Find the biaxial strain in the (001) plane at which Si4GeC3 (P-43m) has a strain normal to the plane of 1.31 %, within 0.10 %. The runs use PBEsol in the unnamed code. The available settings are limited to -1.6, -0.8, +0.8 and +1.6 %.

A first run at +1.6 % yields -1.27 %. So far the result is too low, and a crystal that is stretched in a plane usually gets thinner across it. This points to -0.8 %, which gives 0.64 %.

Drawing a straight line through the last two points puts the target near -1.64 %. We run the nearest setting, -1.6 %, and get 1.25 %. This matches 1.31 % within the tolerance, which ends the search.